The aim is to find the pressure at which PH20C20S12O4F6 (P-1) has a lattice parameter a of 5.26 Å, within 0.03 Å. Each run is an rVV10 calculation in Quantum ESPRESSO. Runs can only be done at 0, 1.5, 3 and 6 GPa.

A first run at 0 GPa gives 5.64 Å. So far the result is too high. It is known that pressure usually shortens the lattice parameters. This points to 1.5 GPa as the next setting, which gives 5.42 Å. By a linear estimate from the last two runs, the target lies at about 2.6 GPa. The next run uses the nearest setting, 3 GPa, and gives 5.28 Å. This is within tolerance: 5.28 Å at 3 GPa. The search stops here, after three runs.